The question is this. Which of 8 films with (110) faces that contain antimony has a surface energy of 0.41 J/m², within 0.06 J/m²? The surface energy is calculated for one candidate at a time, with r2SCAN in the unnamed code. We begin with known results. Earlier calculations provide the mean nearest-neighbour distance of each candidate, as listed below.

| candidate | crystal structure | film | mean nearest-neighbour distance (Å) |
|---|---|---|---|
| Hf2InPt2Sb(110) | I-42d | 8.9 Å | 2.68 |
| Hf2AlPt2Sb(110) | I-42d | 8.8 Å | 2.60 |
| BSbO4(110) | I4_1/amd | 4.4 Å | 1.60 |
| NbRuSb(110) | half-Heusler | 4.4 Å | 2.45 |
| AuSbTe(110) | C2/c | 8.4 Å | 2.70 |
| GaSb(110) | zinc blende | 17.1 Å | 2.64 |
| InSb(110) | zinc blende | 13.7 Å | 2.83 |
| MnRhSb(110) | half-Heusler | 10.6 Å | 2.58 |

For films with (110) faces that contain antimony, earlier results indicate that the mean nearest-neighbour distance and the surface energy tend to move in opposite directions. This informs which candidate to try.

The first candidate is BSbO4(110). Its surface energy comes out as 1.33 J/m². This is too high. The next candidate should have a larger mean nearest-neighbour distance. We take NbRuSb(110), with a mean nearest-neighbour distance of 2.45 Å. It gives 1.86 J/m². Contrary to the guide, NbRuSb(110) took us further from the target. Evidently the mean nearest-neighbour distance does not decide everything. We go on. We are above the target. We pick a crystal with a larger mean nearest-neighbour distance. That is InSb(110), with 2.83 Å, and it gives 0.44 J/m². The search is complete after three runs. This is the crystal sought.